**Finding the pressure that gives ScHO2 (Cmc2_1) a chosen lattice parameter b**

The goal here is to find the pressure at which ScHO2 (Cmc2_1) has a lattice parameter b of 12.33 Å, within 0.03 Å. We answer this with rev-vdW-DF2, using Quantum ESPRESSO. The runs can only be made at the following settings: 0, 2, 4 and 6 GPa.

As a starting point, we take 0 GPa. The result is 12.89 Å. To correct a value that is too high, we use the fact that pressure usually shortens the lattice parameters. This leads to 4 GPa, and the run gives 12.49 Å. Following a straight line through the last two points, the target should lie near 5.6 GPa. So the next run is at 6 GPa, the closest setting, and gives 12.32 Å. With this result close enough to 12.33 Å, the search ends after three runs.